This search determined the biaxial strain in the (001) plane at which the volume per atom of TiSiO4 (I-4) equalled 20.968 Å³ within 0.020 Å³, using SevenNet-0 in SevenNet. At no setting other than -1, 0, +1 and +2 % was a run possible.

At 0 %, the starting point, the result was 20.885 Å³. It was known that stretching a crystal usually gives it more volume. As the value was too low, +1 % was chosen next, and it gave 20.979 Å³.

This lay within the tolerance, and no further settings were tried. Interpolating between the runs, exactly 20.968 Å³ would have been reached at about +0.88 %.